The question here is at which pressure the band gap of BaMgSe2 (R-3m) reaches 1.49 eV, to within 0.02 eV. We answer it with PBE+D4 calculations in CP2K. The set of possible runs is fixed: 0, 2, 4 and 6 GPa.

A first calculation at 0 GPa yields 1.70 eV.

The first run used the setting at one end of the range, and its value came out too high. That leaves only the settings on one side, so 4 GPa is tried next. It gives 1.48 eV.

That is within the tolerance, and the search is complete.

By interpolation between the runs, exactly 1.49 eV would fall at about 3.82 GPa.